Which of 10 crystals of three elements has a minimum direct gap of 1.2 eV, within 0.1 eV? The minimum direct gap is calculated with WC in GPAW 26.7.0, one candidate at a time. Structural relaxation was done in advance, with r2SCAN. The following table gives the mean atomic mass of each candidate, known before the search.

```
candidate     structure  mean atomic mass (u)
MgHfO3             P4mm                 50.16
Mg3Hf2O7         Cmc2_1                 45.16
Cs2SnCl6          Fm-3m                 66.36
TiSiO4            P-3m1                 23.32
TaAsO4            P-4m2                 53.31
Na3Ag3As2          R-3m                 67.80
TaGaPt     half-Heusler                148.58
TaNbO5             P2/m                 50.55
MgZn2Te3           Imm2                 89.64
CdPb2S3            Immm                103.83
```

Earlier results for crystals of three elements show that those with a higher mean atomic mass mostly have a smaller minimum direct gap. This guides the choice of candidates.

The calculation for MgZn2Te3 comes first and yields 1.4 eV. This is too high, so the next candidate has a higher mean atomic mass: CdPb2S3, with 103.83 u. It gives 1.2 eV. The search ends with this crystal.